**Searching cadmium-doped crystals for a target substitution energy**

The target is a substitution energy of 2.3 eV, with a tolerance of 0.2 eV. There are 12 cadmium-doped crystals to choose from. Each substitution energy comes from an r2SCAN calculation in the unnamed plane-wave code.

For reference, the table gives the change in volume per atom of all candidates. The numbers are from earlier calculations.

<table>
<tr><th>candidate</th><th>crystal structure</th><th>defect</th><th>change in volume (%)</th></tr>
<tr><td>InAgS2</td><td>I-42d</td><td>Cd-doped, cell of 32 atoms</td><td>-0.3</td></tr>
<tr><td>Al2Ru</td><td>I4/mmm</td><td>Cd-doped, cell of 48 atoms</td><td>1.0</td></tr>
<tr><td>CoSi2</td><td>fluorite</td><td>Cd-doped, cell of 48 atoms</td><td>2.8</td></tr>
<tr><td>NbN</td><td>NiAs type</td><td>Cd-doped, cell of 36 atoms</td><td>1.0</td></tr>
<tr><td>AlNi</td><td>CsCl type</td><td>Cd-doped, cell of 32 atoms</td><td>3.1</td></tr>
<tr><td>WSi2</td><td>I4/mmm</td><td>Cd-doped, cell of 48 atoms</td><td>1.4</td></tr>
<tr><td>GaInSb2</td><td>R3m</td><td>Cd-doped, cell of 32 atoms</td><td>-0.4</td></tr>
<tr><td>GaIn2AsP2</td><td>Cm</td><td>Cd-doped, cell of 36 atoms</td><td>-0.2</td></tr>
<tr><td>SiC</td><td>zinc blende</td><td>Cd-doped, cell of 54 atoms</td><td>1.9</td></tr>
<tr><td>W</td><td>bcc</td><td>Cd-doped, cell of 32 atoms</td><td>0.4</td></tr>
<tr><td>GaAlAs2</td><td>P3m1</td><td>Cd-doped, cell of 48 atoms</td><td>0.8</td></tr>
<tr><td>AlRu</td><td>CsCl type</td><td>Cd-doped, cell of 32 atoms</td><td>1.5</td></tr>
</table>

Earlier results for cadmium-doped crystals show a trend. Those with a larger change in volume per atom mostly have a higher substitution energy. This trend guides the choice of candidates.

Candidate one is Cd-doped WSi2. Its calculated substitution energy is 5.3 eV. This is too high. So a crystal with a smaller change in volume per atom is next: Cd-doped GaInSb2, with -0.4 %. It gives 0.5 eV. The linear estimate for the change in volume per atom is about 0.3 %. Of the remaining crystals, Cd-doped W is closest, at 0.4 %. The value is 2.3 eV. This matches the target of 2.3 eV within the tolerance. The search ends with this crystal.